**Strain along [11-20] under uniaxial stress and the transverse strain of Nb2C (CdI2 type)**

For Nb2C (CdI2 type), the aim is a transverse strain of 0.19 % within 0.06 %, reached by varying the strain along [11-20] under uniaxial stress. The runs use PET-OMAD-S in UPET 0.3.1. Runs can be carried out at -1.5, -0.75, +0.75 and +1.5 %, and at no other setting.

The opening run is made at +0.75 % and gives −0.39 %.

Physical reasoning fixes the next step. The present value is too low, and a crystal that is stretched in one direction usually shrinks across it, so the search continues with −0.75 %, giving 0.20 %. The target of 0.19 % is thereby met within the tolerance, and the search ends after two runs.